Our aim was to identify, among 15 crystals that contain rhodium, a crystal with a phonon-limited resistivity at 300 K of 25.1 μΩ cm to within 0.9 μΩ cm. Each candidate's phonon-limited resistivity at 300 K was calculated in turn with PBEsol in the unnamed plane-wave code. Earlier calculations have already given the Drude plasma energy for every candidate, and these values are collected in the following table.

| candidate | structure | Drude plasma energy (eV) |
|---|---|---|
| YRh | CsCl type | 4.367 |
| RhW | P4/mmm | 7.234 |
| Al2RhIr | Heusler | 4.737 |
| Rh2W | Cmcm | 4.701 |
| AlRh2Mo | P4/mmm | 5.204 |
| TiTaAlRh | P4mm | 3.563 |
| SrRhGe3 | I4mm | 4.179 |
| TaRhRu2 | P4/mmm | 7.080 |
| Rh2P | antifluorite | 6.776 |
| AlCuRh | half-Heusler | 5.375 |
| Al2RhRu | Heusler | 6.301 |
| TaAl2Rh | P4/mmm | 5.259 |
| Rh5Mo | P-62m | 5.295 |
| ScRh3B | Pm-3m | 3.767 |
| Al3PtRhRu | P4mm | 4.312 |

Since earlier work on crystals that contain rhodium found that a higher Drude plasma energy usually accompanies a lower phonon-limited resistivity at 300 K, the candidates were chosen with this in mind.

The first candidate was TiTaAlRh, whose phonon-limited resistivity at 300 K came out as 41.2 μΩ cm. The result was too high. We therefore chose a candidate with a higher Drude plasma energy, AlCuRh with 5.375 eV, and obtained 21.1 μΩ cm. Drawing a straight line through the two most recent results points to a Drude plasma energy of roughly 5.014 eV. Among the candidates left, AlRh2Mo lies closest, at 5.204 eV, and its calculation returned 8.8 μΩ cm. Against our expectation, AlRh2Mo took us further from the target, which shows that the Drude plasma energy is not the only factor involved. The search went on nonetheless. As that fell short of the target, ScRh3B followed, a crystal with a lower Drude plasma energy (3.767 eV), and it gave 24.7 μΩ cm. That matches the target of 25.1 μΩ cm, and the search was complete.